## Finding the share of Mg replaced by Ag that gives LaMg3 (Fm-3m) a chosen density

This section determines the share of Mg replaced by Ag that brings the density of LaMg3 (Fm-3m) to 9.01 g/cm³ within 0.30 g/cm³. The calculations use PBEsol in SIESTA. The setting must come from the list 0, 33.3, 66.7 and 100 %, as these are the only values at which a run is possible.

The search opens with a run at 66.7 %. It yields 6.96 g/cm³. The value falls short of the target, and one point alone gives no direction. We therefore run at 33.3 % and find 5.34 g/cm³.

The last step goes the wrong way, so we turn to 100 %, on the other side. It gives 8.86 g/cm³. With this value inside the tolerance, the search stops. It takes three runs in all.